The task is to find the pressure at which Ni2Cu3AgSn2 (R3m) has a lattice parameter a of 4.3038 Å, to within 0.0080 Å. I use PBE in SIESTA 5.4.2 for the runs. The available settings are 0, 2.5, 5 and 10 GPa. I cannot run the calculation at any other value.

My first run is at 0 GPa and gives 4.3848 Å. At this point the result was too high. It is known that pressure usually shortens the lattice parameters, so the next run used 5 GPa and gave 4.3295 Å. The change helped but not enough. Going on to 10 GPa, I get 4.2883 Å. This search found no setting within the tolerance. The target, 4.3038 Å, lies between the results of the neighbours 5 GPa and 10 GPa. I keep 10 GPa as the closest, with 4.2883 Å, and a linear estimate between the two gives about 8.1 GPa.